Adjusting the pressure to obtain a given volume per atom in K3W4O12 (Im-3m)

I looked for the pressure at which the volume per atom of K3W4O12 (Im-3m) reaches 11.70 Å³, within 0.04 Å³, by calculating it with r2SCAN in the unnamed plane-wave code. Only 0, 4, 8, 12 and 16 GPa can be used as settings.

Starting at 0 GPa, I obtain 12.41 Å³.
I found the value to be too high. As pressure lowers the volume per atom, the next setting to try was 4 GPa, and it gave 12.20 Å³.
A linear estimate from the last two points gives about 13.5 GPa, so I chose the nearest available setting, 12 GPa. This yields 11.84 Å³.
Drawing a straight line through the two most recent results puts the target at roughly 15.1 GPa. The nearest setting I can use is 16 GPa. It gives 11.68 Å³.
That is close enough to the target of 11.70 Å³, and no further runs were needed.